### Adjusting share of N replaced by S to reach a set lattice parameter c in TaNbN2 (P-3m1)

The question was which share of N replaced by S gave TaNbN2 (P-3m1) a lattice parameter c of 6.03 Å, within 0.01 Å. It was answered with calculations using SevenNet-l3i5 in SevenNet 0.13.0. Calculations could be carried out only at 0, 5.56, 12.5 and 25 %.

A first calculation was made at 5.56 %. The result was 5.96 Å.

The result was too low. With only one point, the direction was unknown, so 0 % was tried next, and it gave 5.90 Å.

Following a straight line through the last two points, the target was expected at about 12.0 %. The next run, at 12.5 %, gave 6.03 Å.

This value was accepted as within the tolerance, which ended the search.

All runs were recorded in the following table in the sequence in which they were made.

| share replaced (%) | c (Å) |
|---|---|
| 5.56 | 5.96 |
| 0 | 5.90 |
| 12.5 | 6.03 |